# A search over strain along [001] under uniaxial stress for a chosen volume per atom of AlCuS2 (I-42d)

To find the strain along [001] under uniaxial stress at which AlCuS2 (I-42d) had a volume per atom of 18.04 Å³, within 0.01 Å³, a series of PET-OMat-S+D3(BJ) calculations was run in UPET 0.3.1. Runs could be performed only at -2, -1, 0, +1 and +2 %.

At +1 %, the first run gave 18.08 Å³. At this stage the result was too high. It is known that stretching a crystal usually gives it more volume, so the search moved to −1 %. There the value was 18.00 Å³. A straight line through the last two runs reached the target at about 0.0 %. The nearest available setting was 0 %, which gave 18.04 Å³. Since this fell within the tolerance, the search stopped after three runs.